## Adjusting the biaxial strain in the (110) plane to set the mean nearest-neighbour distance of CaFe2As2 (I4/mmm)

In this section, the biaxial strain in the (110) plane was sought at which the mean nearest-neighbour distance of CaFe2As2 (I4/mmm) reached 2.4302 Å to within 0.0010 Å. The runs were made with PBEsol in VASP 6.6.1. No settings other than -2.4, -1.6, -0.8 and 0 % could be used for the runs.

At 0 %, the first calculation yielded 2.4480 Å. So far the result had been too high. It is known that stretching a crystal usually moves its atoms apart. The search therefore moved to -1.6 %, and this gave 2.4302 Å. This result met the target of 2.4302 Å within the tolerance, which ended the search after two runs.